For Pb2SeS (R-3m), the biaxial strain in the (0001) plane is to be found at which the volume per atom equals 27.37 Å³ within 0.02 Å³. To this end, a series of calculations is performed in VASP 6.6.1 with PBEsol. Runs were possible at 0, +0.5, +1 and +1.5 % only, and the discussion below is confined to these settings.

The first calculation, at 0 %, gives 27.02 Å³. At +1 %, the calculation gives 27.26 Å³. This setting was selected because the preceding value was too low and because stretching a crystal usually gives it more volume. Drawing a straight line through the two most recent results, the target would be met at approximately +1.46 %. The calculation is therefore made at +1.5 %, the nearest available setting, and gives 27.38 Å³. This lies within the tolerance, and the search therefore ends after three runs.